We want the lattice parameter a of ScPb2PS6 (Fm-3m) to be 9.440 Å, give or take 0.020 Å. The setting we change is the pressure. Each run is a MACE-MPA-0 calculation in MACE 0.3.16. The calculations can be done at 0, 2, 4 and 8 GPa. No other settings are available.

The first run, at 0 GPa, gives 9.515 Å.

With the value too high, we look to what we know: pressure usually shortens the lattice parameters. This points to 2 GPa, which gives 9.427 Å.

Good, that is within the tolerance. No more runs are needed.

Between the runs, interpolation gives about 1.70 GPa for exactly 9.440 Å.